Using PBE in Quantum ESPRESSO 7.5, I looked for the pressure at which the minimum direct gap of KAgBr2 (P-3m1) equals 2.371 eV to within 0.008 eV. All structures were first relaxed with r2SCAN, and the calculations start from those. Only the following settings could be computed: 0, 1, 2 and 3 GPa.

My first run, at 2 GPa, gives 2.480 eV.

Too high, but a single run does not show which way the value moves. A second run at 0 GPa gives 2.366 eV.

That is close enough to the target of 2.371 eV, so the search ends after two runs.